A target density of 3.253 g/cm³ for SeC (Pnma), within 0.030 g/cm³, is approached by varying the pressure, with each run computed using r2SCAN+D3(BJ) in GPAW 26.7.0. Calculations were restricted to 0, 0.5, 1 and 1.5 GPa.

The first run, at 0 GPa, gives 2.851 g/cm³.
The value obtained so far was too low. Since pressure raises the density, the search was moved to 1 GPa, where 3.243 g/cm³ was obtained.
This result is within the tolerance, so the search was concluded.